Find the pressure at which MgCoO2 (R-3m) has a change in volume per atom of -4.35 %, within 0.20 %. The runs use rigid-ion Morse in LAMMPS 22 Jul 2025. Only the settings 2, 4, 6 and 8 GPa can be used for runs.

Start at 6 GPa: the result is -3.32 %.
One run above the target fixes no direction, so a second is made at 2 GPa, giving -1.18 %.
By a straight line through the last two runs, the target lies at about 7.9 GPa. Running 8 GPa, the closest available, yields -4.30 %.
This matches -4.35 % within the tolerance, which ends the search.